**CoIr2Si6 (P-3m1): mean nearest-neighbour distance against strain along [1-100] under uniaxial stress**

CoIr2Si6 (P-3m1): which strain along [1-100] under uniaxial stress gives a mean nearest-neighbour distance of 2.3784 Å, to within 0.0001 Å? Calculations with optB86b-vdW in VASP 6.6.1 should answer this. The available settings are -2, -1, 0, +1 and +2 %. No runs are possible between or beyond them.

Starting at 0 % gives 2.3781 Å.
+2 % next, because the value is too low and stretching a crystal usually moves its atoms apart. Result: 2.3788 Å.
Drawing a straight line through the last two points puts the target near +0.9 %. The closest setting on offer is +1 %. Result: 2.3784 Å.
That meets the target of 2.3784 Å within tolerance. No further runs needed.

The runs, tabulated in the order they were performed:

| strain (%) | mean nearest-neighbour distance (Å) |
|---|---|
| 0 | 2.3781 |
| 2 | 2.3788 |
| 1 | 2.3784 |